### Determination of the pressure at which CoNi3SiGe (P3m1) attains a prescribed volume per atom

At which pressure does the volume per atom of CoNi3SiGe (P3m1) come to 10.806 Å³, within 0.020 Å³? Calculations with MACE-MPA-0, carried out in MACE, are used to answer this. The settings for which runs can be made are limited to 0, 3, 6 and 9 GPa. Values between or beyond these cannot be calculated.

The search begins at 6 GPa, where the result is 10.946 Å³. The result so far is too high, and since pressure lowers the volume per atom, the setting 9 GPa is the appropriate next step. It gives 10.805 Å³. This result is acceptable within the tolerance, which ends the search. If interpolated between the runs, the setting for exactly 10.806 Å³ is about 8.98 GPa.